The task is to find, among 9 crystals of space group P2_1/m that contain carbon, one with a formation energy of -0.4523 eV/atom, within 0.0600 eV/atom. Candidates are calculated one after another with PBEsol in GPAW 26.7.0.

For all candidates, the mean atomic mass is known in advance:

| candidate | mean atomic mass (u) |
|---|---|
| Na2SiSnCO7 | 26 |
| Ag2SiSnCO7 | 41 |
| Ge3C | 57 |
| BaCSNCl | 46 |
| Na3MnPCO7 | 21 |
| Si2CN4 | 18 |
| Hf2VC3 | 74 |
| Na3MnAsCO7 | 25 |
| NbVC | 52 |

Earlier results for crystals of space group P2_1/m that contain carbon show that those with a higher mean atomic mass mostly have a higher formation energy, and we use this to guide the choice.

We start with BaCSNCl, which gives -1.1289 eV/atom. This is too low, so we move to a crystal with a higher mean atomic mass: NbVC, with 52 u. It gives -0.4706 eV/atom. The result is within the tolerance, so this is the crystal we were looking for.